For ZrHfC2 (P4/mmm), we seek the strain along [001] under uniaxial stress at which the volume per atom equals 12.83 Å³ within 0.01 Å³, using SevenNet-0 calculations in SevenNet 0.13.0. For reference, the available settings are -0.5, 0, +0.5 and +1 %, and no others.

We begin at 0 %, which gives 12.87 Å³.

So far the result is too high, and stretching a crystal usually gives it more volume. The search therefore continues with -0.5 %, and the value becomes 12.83 Å³. The value is now close enough to 12.83 Å³, and the search ends after two runs.